The search covered 9 crystals that contain arsenic, and the aim was a longitudinal speed of sound of 4.42 km/s, within 0.07 km/s. The longitudinal speed of sound was obtained for each candidate in turn with PBEsol in VASP 6.6.1.

The table below lists the volume per atom of the candidates, taken from earlier calculations.

```
candidate      structure  volume per atom (Å³)
GaIn3As3N           Pmm2                23.143
GaIn5As3P3          P3m1                25.886
Be2GeSnAs4           I-4                20.803
Nb4Fe4SbAs3        P-43m                15.448
CdSiSbAs      I2_12_12_1                26.718
CoAs           NiAs type                13.221
Al2SbAs           Pmn2_1                25.944
Cs2AgAsCl6         Fm-3m                27.242
In2CdSnAs2P2        Fmm2                26.648
```

The selection was guided by earlier results for crystals that contain arsenic, in which the longitudinal speed of sound was mostly lower where the volume per atom was larger.

Starting with Cs2AgAsCl6, the calculation gave 3.55 km/s.

The result fell short of the target, and a candidate with a smaller volume per atom was chosen, GaIn3As3N at 23.143 Å³. This gave 4.37 km/s.

It was thus the crystal that had been looked for, with a result matching the target of 4.42 km/s.